For Na8Ti3SnO12 (C2), the lattice parameter c depends on the pressure. The aim is a lattice parameter c of 10.802 Å, within 0.020 Å. We calculate it with PBEsol in the unnamed code. The choice of setting is limited. A run can be made at 0, 2, 4 and 8 GPa only.

At 0 GPa, the starting point, the value is 10.958 Å.
The current value is too high. We recall that pressure usually shortens the lattice parameters. This points to 4 GPa as the next setting, and the calculation gives 10.770 Å.
The results at 0 GPa and 4 GPa bracket the target. We choose 2 GPa, which lies between them. The value is 10.860 Å.
The settings 2 GPa and 4 GPa are neighbours, and the target of 10.802 Å lies between their results. Neither result is within the tolerance. The closest is 4 GPa, with 10.770 Å. A straight line between the two results reaches the target at about 3.3 GPa.